Runs with LAK in VASP are made on 10 crystals with the rock-salt structure, one candidate at a time, to find one with a Debye temperature of 612 K to within 20 K. For each candidate, the mean nearest-neighbour distance from previous calculations is listed below.

| candidate | mean nearest-neighbour distance (Å) |
|---|---|
| NaCl | 2.80 |
| ZrN | 2.31 |
| NaBr | 2.94 |
| TiN | 2.14 |
| TiC | 2.18 |
| HfC | 2.33 |
| HfN | 2.27 |
| LaP | 3.06 |
| ZnO | 2.16 |
| TaC | 2.25 |

The choice is steered by earlier results for crystals with the rock-salt structure, in which mean nearest-neighbour distance and Debye temperature mostly move in opposite directions, a larger mean nearest-neighbour distance going with a lower Debye temperature.

1. A first run on HfC returns a Debye temperature of 562 K.
2. That is too low, so a crystal with a smaller mean nearest-neighbour distance is next: TaC, whose mean nearest-neighbour distance is 2.25 Å. It gives 589 K.
3. Linear estimate from the last two results: a mean nearest-neighbour distance of about 2.18 Å. The closest remaining candidate is TiC, at 2.18 Å, which gives 965 K.

Stopping here. The target was 612 K, and the results together with the guiding rule put the mean nearest-neighbour distance between 2.18 Å and 2.25 Å. No candidate still to be tried falls within that window. The nearest we got was TaC's value of 589 K.